Finding a wanted bulk modulus among crystals of space group Cm

Target: a bulk modulus of 93 GPa, within 5 GPa. The candidates are 9 crystals of space group Cm. Their bulk modulus is calculated one by one with SevenNet-l3i5 in SevenNet. The table below shows the mean nearest-neighbour distance for each candidate. These values come from earlier calculations.

<table>
<tr><th>candidate</th><th>mean nearest-neighbour distance (Å)</th></tr>
<tr><td>Al5GaPN5</td><td>1.945</td></tr>
<tr><td>In5As4P</td><td>2.643</td></tr>
<tr><td>Cr5Te3S5</td><td>2.448</td></tr>
<tr><td>SnSiO3</td><td>1.807</td></tr>
<tr><td>Mg2TiSiO6</td><td>1.790</td></tr>
<tr><td>AlGa2InSb4</td><td>2.708</td></tr>
<tr><td>TiTa2NbC4</td><td>2.213</td></tr>
<tr><td>GaIn5Sb4AsP</td><td>2.685</td></tr>
<tr><td>Al3GaInAs5</td><td>2.503</td></tr>
</table>

Earlier results for crystals of space group Cm show a trend. Those with a larger mean nearest-neighbour distance mostly have a lower bulk modulus. This guides the choice. The rule applies only to crystals of space group Cm.

First candidate: AlGa2InSb4. The calculation gives 34 GPa. The result is below the target. So a crystal with a smaller mean nearest-neighbour distance comes next: Cr5Te3S5, at 2.448 Å. It yields 51 GPa. The last two results define a straight line. It reaches the target at a mean nearest-neighbour distance of roughly 1.806 Å. SnSiO3, at 1.807 Å, is the nearest remaining crystal. It yields 42 GPa. For SnSiO3, the value went the wrong way. The rule of thumb failed here. The mean nearest-neighbour distance alone does not decide. The search continues. Being below the target, this result points to a crystal with a smaller mean nearest-neighbour distance. Mg2TiSiO6, whose mean nearest-neighbour distance is 1.790 Å, gives 91 GPa. The match is found. The search ends here, after four runs.